**The biaxial strain in its plane at which CrAsS4 (single layer) reaches a given film height**

Goal: the biaxial strain in its plane where CrAsS4 (single layer)'s film height comes to 3.40 Å, within 0.01 Å. Calculations are done with PBEsol in GPAW. The choice of setting is limited to 0, +0.75, +1.5 and +2.25 %.

First run: 0 %. Result: 3.48 Å. The first run sat at an end of the range. Its value was too high. So only the settings on one side are left. We try +1.5 % next and get 3.40 Å. This meets the target 3.40 Å. No further runs are needed.